Sought is a crystal among 12 crystals with the cubic perovskite structure whose mean nearest-neighbour distance lies within 0.020 Å of 3.218 Å. Calculations use r2SCAN in VASP 6.6.1, one candidate after another.

Already available for every candidate is its mean atomic mass:

```
candidate  mean atomic mass (u)
TiClF3                     28.1
LaLuO3                     72.4
KTaSe3                     91.4
KPdF3                      40.5
KMnH3                      19.4
CsSrH3                     44.7
NaCdF3                     38.5
PbTiO3                     60.6
YScO3                      36.4
KNbS3                      45.6
CsGeI3                    117.2
MgSnO3                     38.2
```

Guide for the choice: in earlier results for crystals with the cubic perovskite structure, the mean nearest-neighbour distance is mostly larger where the mean atomic mass is higher.

Candidate one, LaLuO3, has a mean nearest-neighbour distance of 2.288 Å. To bring the value up, CsGeI3 is taken next, since its mean atomic mass is higher (117.2 u). The result is 3.210 Å. Match found. The search is complete after two runs.